For BaAg2As2 (I4/mmm), the aim is to find the strain along [100] under uniaxial stress at which the volume per atom comes to 23.64 Å³, within 0.03 Å³, using PET-MAD-S 1.6 calculations in UPET. Only the settings 0, +1.5, +3 and +4.5 % were available for the runs.

The first run, at 0 %, gives 23.47 Å³. It is known that stretching a crystal usually gives it more volume. With the present value too low, the next run therefore uses +1.5 %, which yields 23.64 Å³. The tolerance is satisfied at this point, which concludes the search.